Screening crystals of space group Imm2 for a specified band gap

Using HSE06@PBE in GPAW 26.7.0, we calculate the band gap of 13 crystals of space group Imm2 one after the other until one reaches 1.60 eV within 0.10 eV. Before these calculations, we relax the crystal structures with PBEsol. Before any calculation, we have the mean atomic mass of every candidate, as follows.

| candidate | mean atomic mass (u) |
|---|---|
| Al2GaAs3 | 58.08 |
| Ag5IBrCl3 | 85.25 |
| AlB2N3 | 15.10 |
| SiGeSnCO8 | 29.95 |
| Al4BSb5 | 72.75 |
| NaLaZr2O6 | 44.03 |
| Zr3Sn3N8 | 52.99 |
| Si2GeSnO8 | 31.29 |
| Cd4HgTe5 | 128.82 |
| Al4GaP5 | 33.25 |
| MgCd2Te3 | 105.32 |
| ZnCd2Se3 | 87.85 |
| ZrSi2GeO8 | 29.00 |

The choice of the next candidate follows a trend seen in earlier results for crystals of space group Imm2: a higher mean atomic mass mostly comes with a smaller band gap.

The search starts with SiGeSnCO8. Its band gap is 3.85 eV. Too high a value calls for a higher mean atomic mass. With 85.25 u, Ag5IBrCl3 fits, and its calculation yields 1.91 eV. A linear estimate from the last two results places the target near a mean atomic mass of 94.09 u. We take ZnCd2Se3, the closest of those left at 87.85 u, and obtain 1.61 eV. This crystal matches the target 1.60 eV and ends the search after three runs.